Which pressure yields a c-axis lattice thermal conductivity at 300 K of 23.8 W/(m K) (within 0.9 W/(m K)) for Al2GaN3 (P4/nmm)? We answer with PET-OMAD-S calculations in UPET 0.3.1. Only 0, 5, 10 and 20 GPa are available as settings for the runs.

The first run, at 0 GPa, gives 15.6 W/(m K). We start at the end of the available settings, and the value comes out too low. The remaining settings all lie on one side, so we take 10 GPa next and find 23.7 W/(m K). With this run the target 23.8 W/(m K) is met within the tolerance. The search is complete after two runs.